Using PBEsol in VASP, I searched for the biaxial strain in the (11-20) plane that brings the mean nearest-neighbour distance of HfRuP (P-62m) to 2.48 Å, within 0.01 Å. The settings are limited to -3, -2, -1 and 0 %, so any run has to use one of them.

The search began at 0 %, with a result of 2.51 Å. The current value is too high. Stretching a crystal usually moves its atoms apart, so I chose −2 % as the next setting. It gave 2.48 Å. Since this lies within the tolerance, no further runs were needed. The search took two runs in total.